**Setting the maximum zone-centre vibration frequency of SnS2 (CdI2 type) through the share of S replaced by Se**

Take SnS2 (CdI2 type). We change its share of S replaced by Se until the maximum zone-centre vibration frequency is 307 cm⁻¹, within 3 cm⁻¹. The calculations are rVV10, done in the unnamed code. There are runs at 0, 12.5, 50, 87.5 and 100 %. Those are the only settings we can use.

First try: 100 %. That gives 221 cm⁻¹. At the extreme setting used first, the computed value is too low. The remaining settings lie on a single side, and 50 % is taken next. It gives 281 cm⁻¹. Use the last two points for a linear estimate. That gives about 28 %. The available setting nearest to it is 12.5 %, with 306 cm⁻¹. That is close enough to the target. The search took three runs.